## Dependence of the density of GeSn5C4 (R3m) on pressure

The search determines the pressure at which the density of GeSn5C4 (R3m) reaches 6.77 g/cm³ to within 0.03 g/cm³, using AM05 calculations in SIESTA. Results are available solely for 0, 2.5, 5 and 10 GPa.

The first run, at 0 GPa, gives 6.39 g/cm³. With the current value too low, the search moves to 5 GPa, because pressure raises the density. This setting gives 6.76 g/cm³. This is within the tolerance of the target, and the search ends.